Finding the pressure that gave KSnI3 (cubic perovskite) a set maximum zone-centre phonon frequency without LO shift

Goal: a maximum zone-centre phonon frequency without LO shift of 151.4 cm⁻¹ (within 4.0 cm⁻¹) for KSnI3 (cubic perovskite), to be reached by adjusting the pressure. All runs used PET-MAD-S 1.6 in UPET. Settings available for the runs: 0, 2, 4, 6 and 8 GPa. Nothing in between could be run.

Started at 0 GPa. Result: 63.3 cm⁻¹. The first run had used a setting at one end of the range, and its result was too low. Only settings on one side were left, so 2 GPa came next. It gave 109.7 cm⁻¹. A straight line through the last two runs reached the target at about 3.8 GPa. The nearest available setting was 4 GPa, which gave 138.2 cm⁻¹. Since the last step had not gone far enough, the next run went further, to 6 GPa, and gave 160.1 cm⁻¹. Between the neighbouring settings 4 GPa and 6 GPa the result crossed the target, 151.4 cm⁻¹, but neither run landed within the tolerance. Best result: 6 GPa, giving 160.1 cm⁻¹. A straight-line estimate placed the target near 5.2 GPa.